To find the strain along [0001] under uniaxial stress at which Mg2Ti3O8 (P6_3mc) has a volume per atom of 10.906 Å³ (within 0.010 Å³), calculations were run with PBEsol using Quantum ESPRESSO. Calculations exist at -1.5, -0.75, 0, +0.75 and +1.5 %. Settings in between were not run.

Starting at -0.75 %, the calculation gives 10.807 Å³. Because stretching a crystal usually gives it more volume, a value that is too low tells us which side to search next. The next setting is 0 %, with a result of 10.859 Å³. A linear estimate from the last two runs gives about +0.68 %. The next run is therefore at +0.75 %, the nearest available setting, and the result is 10.910 Å³. This is within the tolerance, and the search ends after three runs.